# Matching a target shear modulus within crystals that contain tin

Using SevenNet-0+D3(BJ) in SevenNet, I calculate the shear modulus of one candidate at a time, looking among 17 crystals that contain tin for a value of 131 GPa within 5 GPa. For each candidate, the volume per atom is already known from earlier calculations:

| candidate | structure | volume per atom (Å³) |
|---|---|---|
| Ga4SiSnO10 | Amm2 | 11.19 |
| HfPtSnSe6 | P3m1 | 23.45 |
| HfSnCl8 | P2 | 26.53 |
| Sn3Se4S2 | Cm | 23.91 |
| Ba3Ti2SnO9 | Cmm2 | 13.56 |
| Si2GeSnO8 | Cmm2 | 9.36 |
| Ru2SnSeS2 | Pc | 17.36 |
| Zr2SiSnO8 | Cmm2 | 11.53 |
| HfSiSn2O8 | C2/m | 11.17 |
| Si3SnO8 | P2 | 8.78 |
| Zn2SiSnO6 | R3 | 10.38 |
| Hf2SiSnO8 | Cmm2 | 11.27 |
| Zn2GeSnO6 | C2/m | 11.56 |
| Ti2SiSnO8 | Cmm2 | 10.29 |
| GeSn2Se6 | P-31m | 25.32 |
| Mg4Hf2SiSnN8 | P1 | 13.02 |
| Sn2Se3S | C2/m | 24.23 |

Earlier results for crystals that contain tin show that those with a larger volume per atom mostly have a lower shear modulus. I use this to guide the choice.

The first candidate is Sn3Se4S2, and its shear modulus comes out as 15 GPa.

Below the target, so the next candidate should have a smaller volume per atom. Si3SnO8, at 8.78 Å³, gives 127 GPa.

This crystal fits the requirement. Search complete.